## Search for the shear strain between [0001] and [11-20] that gives Si3N4 (P31c) a target band gap

The question is at which shear strain between [0001] and [11-20] the band gap of Si3N4 (P31c) reaches 4.371 eV, within 0.008 eV. Calculations with PBEsol in Quantum ESPRESSO 7.5 answer it. Only the settings 0, +1.8, +3.6 and +5.4 % are available for runs.

The first run is made at 0 %. It gives 4.542 eV. The first run used a setting at one end of the range. Its result was too high. Only settings on one side now remain. The next run uses +3.6 %. It gives 4.448 eV.

The last two results define a straight line. It meets the target near +6.5 %. The next run is at +5.4 %, the nearest available setting, and gives 4.373 eV. This value is within the tolerance around the target of 4.371 eV. The search is complete after three runs.

The table below lists all runs described above, in the order in which they were made.

```
strain (%)  band gap (eV)
0                   4.542
3.6                 4.448
5.4                 4.373
```